Among 12 crystals with the Heusler structure, one with a minimum optical phonon frequency of 181.6 cm⁻¹, within 5.0 cm⁻¹, was sought. Each candidate was calculated in turn with PBEsol in VASP.

Each candidate's mean nearest-neighbour distance, known from previous calculations, is shown in the table below.

<table>
<tr><th>candidate</th><th>mean nearest-neighbour distance (Å)</th></tr>
<tr><td>LiZrPt2</td><td>2.747</td></tr>
<tr><td>LiGaAg2</td><td>2.704</td></tr>
<tr><td>Li2MgPb</td><td>2.913</td></tr>
<tr><td>Ba2AuAs</td><td>3.393</td></tr>
<tr><td>LiInAg2</td><td>2.817</td></tr>
<tr><td>CsK2P</td><td>3.485</td></tr>
<tr><td>NbWMo2</td><td>2.742</td></tr>
<tr><td>CoRu2Sn</td><td>2.646</td></tr>
<tr><td>HfInPd2</td><td>2.814</td></tr>
<tr><td>TaNbAl2</td><td>2.770</td></tr>
<tr><td>AlCo2Ru</td><td>2.499</td></tr>
<tr><td>Ca2HgSb</td><td>3.271</td></tr>
</table>

Among crystals with the Heusler structure, earlier results had shown that the minimum optical phonon frequency was mostly lower where the mean nearest-neighbour distance was larger. The candidates were picked with this in mind.

The search began with LiInAg2, which gave 92.5 cm⁻¹. The result was too low. Next came AlCo2Ru, with a smaller mean nearest-neighbour distance of 2.499 Å, which gave 207.4 cm⁻¹. By a straight line through the last two points, the target lay at a mean nearest-neighbour distance of about 2.570 Å. Among the remaining candidates CoRu2Sn was nearest (2.646 Å) and gave 180.2 cm⁻¹. Its result matched 181.6 cm⁻¹ within the tolerance, which made it the crystal looked for.